For ScGa2InO6 (P3m1), the minimum direct gap depends on the pressure. The aim is a minimum direct gap of 1.77 eV, within 0.01 eV. We calculate it with PBE in SIESTA. The choice of setting is limited. A run can be made at 0, 2, 4 and 6 GPa only.

A first calculation at 0 GPa yields 1.69 eV. The value from the first run is too low. That run used the outermost setting, so nothing lies further in that direction. We therefore turn to 4 GPa, and obtain 1.85 eV.

The last two runs define a straight line. It meets the target at roughly 2.0 GPa. The closest setting available is 2 GPa, with a result of 1.77 eV. The target of 1.77 eV is thus met. The search required three runs.